This search looked for a crystal among 14 crystals of space group I-42m whose mean nearest-neighbour distance came to 1.980 Å within 0.030 Å, calculating each candidate in turn with SevenNet-0+D3(BJ) in SevenNet. The table below gave the known mean atomic mass of each candidate.

\begin{tabular}{lr}
\hline
candidate & mean atomic mass (u) \\
\hline
LaAl2BiO6 & 49.78 \\
Zr3HfO8 & 48.35 \\
LuYAl2O6 & 41.38 \\
Zr2HfTiSe8 & 86.71 \\
Li3PSe4 & 45.96 \\
Zr3HfS8 & 59.05 \\
ZrHf2SnS8 & 68.62 \\
Mg2GaAgSe4 & 67.76 \\
Zr3HfSe8 & 90.33 \\
ZrHf2SnO8 & 57.91 \\
Li3PS4 & 22.50 \\
LaLuAl2O6 & 46.38 \\
Be2SiSnN4 & 27.61 \\
ZnCu2GeSe4 & 72.62 \\
\hline
\end{tabular}

The choice of candidates followed earlier results for crystals of space group I-42m, in which a higher mean atomic mass mostly came with a larger mean nearest-neighbour distance.

The search started with Zr3HfO8, for which the result was 2.077 Å. The value lay above the target. LuYAl2O6, with a lower mean atomic mass of 41.38 u, was calculated next and gave 1.958 Å. This was the crystal that had been looked for, and the search ended.